Searching among crystals that contain vanadium for a chosen maximum atomic spin moment

The question here is which of 9 crystals that contain vanadium has a maximum atomic spin moment of 1.16 μB, within 0.02 μB. The maximum atomic spin moment is calculated with PBE+D3(BJ) in GPAW, one candidate at a time. We begin from the volume per atom of each candidate, known from earlier calculations and shown in the table below.

| candidate | volume per atom (Å³) |
|---|---|
| VAsSe4 (P-6m2) | 20.89 |
| HfTaVS6 (P3m1) | 18.86 |
| VBi2SbI2 (P-6m2) | 28.50 |
| VSbSe4 (P6_3/mmc) | 22.02 |
| HfTaVTe6 (P3m1) | 25.69 |
| HfTaVSe6 (P3m1) | 21.37 |
| TiVSe3S (Pm) | 19.01 |
| VWMo2Se8 (P-6m2) | 19.58 |
| TiVSeS3 (P3m1) | 18.08 |

Earlier results help here. Among crystals that contain vanadium, those whose volume per atom is larger mostly have a maximum atomic spin moment that is larger, and this guides the choice.

A first calculation for VWMo2Se8 yields a maximum atomic spin moment of 0.79 μB. Being below the target, this points to a larger volume per atom, so we try VSbSe4 at 22.02 Å³. It yields 1.15 μB. That settles the search: this crystal is the one that was looked for.